Selecting from carbon-doped crystals that contain nitrogen a crystal of given substitution energy

The question is which of 11 carbon-doped crystals that contain nitrogen has a substitution energy of 3.654 eV, to within 0.090 eV. The substitution energy is calculated for one candidate at a time with UPET 0.3.1 at the PET-OMat-S level.

From earlier work, the change in volume per atom is available for each of the candidates, and is collected in the following table.

\begin{tabular}{lrrr}
\hline
candidate & crystal structure & defect & change in volume (\%) \\
\hline
Mg2SiSnN4 & I-4 & C-doped, cell of 40 atoms & 0.920 \\
GeSn2N4 & Pm & C-doped, cell of 28 atoms & -1.600 \\
CrMo7N8 & Cm & C-doped, cell of 32 atoms & 0.316 \\
YSc2InN4 & I-4m2 & C-doped, cell of 32 atoms & 0.726 \\
YSc5N6 & P2/m & C-doped, cell of 24 atoms & 0.894 \\
Si2GeN4 & P2\_1/m & C-doped, cell of 28 atoms & 1.226 \\
GaInN2 & P3m1 & C-doped, cell of 36 atoms & 0.594 \\
V3Ga3N8 & Pm & C-doped, cell of 28 atoms & 0.457 \\
Sc4InN5 & C2/m & C-doped, cell of 30 atoms & 0.814 \\
Ga2PN & P3m1 & C-doped, cell of 36 atoms & -0.126 \\
ZrHfN2 & P-1 & C-doped, cell of 32 atoms & 0.506 \\
\hline
\end{tabular}

Which candidate to try is decided with reference to carbon-doped crystals that contain nitrogen, for which earlier work shows that a larger change in volume per atom is mostly accompanied by a higher substitution energy.

First in line is C-doped Ga2PN, with a calculated substitution energy of 1.620 eV. Being too low, the result points towards a larger change in volume per atom. The choice falls on C-doped Mg2SiSnN4 (0.920 %), which gives 3.716 eV. The result agrees with the target of 3.654 eV to within the tolerance, so this crystal is the one required.